### HfSi2O6 (C222): finding the pressure for a given lattice parameter c

The task is to find the pressure at which HfSi2O6 (C222) has a lattice parameter c of 5.9314 Å, within 0.0070 Å. The runs use SevenNet-0 in SevenNet. Runs can be made only at 0, 4, 8 and 12 GPa. Settings in between cannot be run.

The first run is at 0 GPa. It gives 6.0427 Å.
Because pressure usually shortens the lattice parameters and the current value is too high, the next setting to try is 8 GPa. This yields 5.9352 Å.
This lies within the tolerance. The search ends.